### Finding the pressure that gives Al6AsP5 (P3m1) the wanted density

At which pressure does the density of Al6AsP5 (P3m1) reach 2.56 g/cm³, within 0.01 g/cm³? To answer this, we ran GFN1-xTB calculations in tblite. Keep in mind that results exist only at 0, 1, 2 and 3 GPa.

A first calculation at 0 GPa comes out at 2.53 g/cm³. So far the result is too low. We know that pressure raises the density, so the search moves to 1 GPa. That run gives 2.56 g/cm³. This lands within the tolerance around the target of 2.56 g/cm³, so no further runs are needed.